The task is to identify which of 10 crystals that contain barium has a formation energy of −0.79 eV/atom, within 0.08 eV/atom. The formation energy is calculated with SevenNet-l3i5 in SevenNet, one candidate at a time.

The candidates and their volume per atom, as known from earlier calculations, are given in the table below.

| candidate | structure | volume per atom (Å³) |
|---|---|---|
| BaCaSn2O6 | Pmm2 | 14.2 |
| Ba2TiTaO6 | P4/mmm | 13.7 |
| Ba2CuO2F | R-3m | 22.7 |
| BaSrHgAs2 | P3m1 | 31.7 |
| BaO | rock salt | 22.1 |
| Ba2ZrHfO6 | Fm-3m | 15.1 |
| BaSrTi2Se6 | P4/mmm | 25.9 |
| BaZr2PbO6 | Amm2 | 15.3 |
| BaSrIN | R3m | 30.3 |
| Ba2NbSnO6 | P4/mmm | 14.7 |

Earlier results for crystals that contain barium show that those with a larger volume per atom mostly have a higher formation energy. This guides the choice of candidates.

1. Starting with BaO, one obtains a formation energy of −2.51 eV/atom.
2. As the result falls short of the target, the next candidate should have a larger volume per atom. BaSrHgAs2, at 31.7 Å³, is chosen and yields −0.82 eV/atom.

This result matches the target within the tolerance, so the crystal is the one being looked for. The search required two runs.